# Selection among crystals that contain nitrogen by density

Among 11 crystals that contain nitrogen, we seek one with a density of 6.5 g/cm³ within 0.3 g/cm³. The density is calculated for one candidate at a time with MACE-MPA-0 in MACE. Known values of mean atomic mass for the candidates are given below.

\begin{tabular}{lrr}
\hline
candidate & structure & mean atomic mass (u) \\
\hline
Zr5C2N3 & I4/mmm & 52.22 \\
NbWCN & Pmm2 & 75.69 \\
TiN & zinc blende & 30.94 \\
HfMo2CN2 & P-3m1 & 68.40 \\
ZrCr4N5 & R-3m & 36.92 \\
Ga3InN4 & P3m1 & 47.50 \\
La3ScN & Pm-3m & 95.14 \\
HfTa2N3 & P-6 & 97.07 \\
Y3AlN4 & P-43m & 43.72 \\
Li2GeSnN2O2 & Pc & 33.15 \\
NbCr2N3 & Immm & 39.82 \\
\hline
\end{tabular}

For crystals that contain nitrogen, prior data suggest that the mean atomic mass and the density rise together: a higher mean atomic mass mostly coincides with a higher density. This relation is used to guide the search.

For the first candidate, Zr5C2N3, the calculation yields 6.9 g/cm³.

The value lies above the target. The next candidate, Ga3InN4, has a lower mean atomic mass of 47.50 u and gives 6.2 g/cm³.

This identifies the crystal sought, and no further candidates need to be examined.